### Target density in crystals of four elements

Which of 15 crystals of four elements has a density of 8.7 g/cm³, within 0.2 g/cm³? The density is calculated with vdW-DF-C09 in SIESTA, one candidate at a time.

Known values of mean atomic mass for all candidates:

```
candidate,structure,mean atomic mass (u)
GaIn2As2P,Imm2,80.0
Sr2CuSO2,Immm,50.5
CoPtRu2Si8,R3m,56.7
Mg2HfTiO6,P4/mmm,37.1
LuYGa2In4,Pmm2,107.8
Ba2ZrNbO6,P4/mmm,55.5
BaNa2SiS4,I-42m,42.5
SnPbSeS,Amm2,109.2
Sr2MgWSe6,I4/m,85.7
ScInCu2O4,P2/m,43.9
Sr2MgWO6,I4/m,47.9
Sr2TiSnO6,Fm-3m,43.8
HfTiNbN3,Imm2,60.2
GaIn3Sb2As2,R3m,100.9
ReWTeS3,P2_1/m,99.0
```

Among crystals of four elements, a higher mean atomic mass has mostly gone with a higher density in earlier results, and the search uses this as a guide. The first candidate is ScInCu2O4, with a density of 5.5 g/cm³. Too low. Next is ReWTeS3, whose mean atomic mass is higher at 99.0 u. Result: 8.7 g/cm³. This crystal fits the requirement within the tolerance, which completes the search after two runs.